Which of the crystals of three elements has the wanted minimum direct gap

To find which of 14 crystals of three elements comes within 0.2 eV of a minimum direct gap of 4.5 eV, I ran PBE+D3 in SIESTA 5.4.2 for one candidate at a time.

Below is the mean atomic mass of each candidate, which is already known.

<table>
<tr><th>candidate</th><th>structure</th><th>mean atomic mass (u)</th></tr>
<tr><td>LiAgCl2</td><td>R-3m</td><td>46</td></tr>
<tr><td>CdCO3</td><td>R-3c</td><td>34</td></tr>
<tr><td>CaCu2O2</td><td>I4_1/amd</td><td>40</td></tr>
<tr><td>LuInO3</td><td>Pnma</td><td>68</td></tr>
<tr><td>Al3As2P</td><td>Imm2</td><td>44</td></tr>
<tr><td>InAgI4</td><td>P2/m</td><td>122</td></tr>
<tr><td>GaIn2P3</td><td>Cm</td><td>65</td></tr>
<tr><td>Mg2PCl</td><td>R3m</td><td>29</td></tr>
<tr><td>KClO3</td><td>R3m</td><td>25</td></tr>
<tr><td>AlIn2N3</td><td>P3m1</td><td>50</td></tr>
<tr><td>AlCuO2</td><td>P6_3/mmc</td><td>31</td></tr>
<tr><td>MgZnF4</td><td>I4_1/amd</td><td>28</td></tr>
<tr><td>CaZn2P2</td><td>P-3m1</td><td>47</td></tr>
<tr><td>MgZnO2</td><td>Cmmm</td><td>30</td></tr>
</table>

For crystals of three elements, earlier results show a smaller minimum direct gap mostly in those with a higher mean atomic mass. The search follows this.

I started with AlIn2N3. Its minimum direct gap comes out as 0.2 eV. Too low. I moved to a lower mean atomic mass with KClO3 (25 u), which gives 4.5 eV. This is the crystal I was looking for, so the search ends here.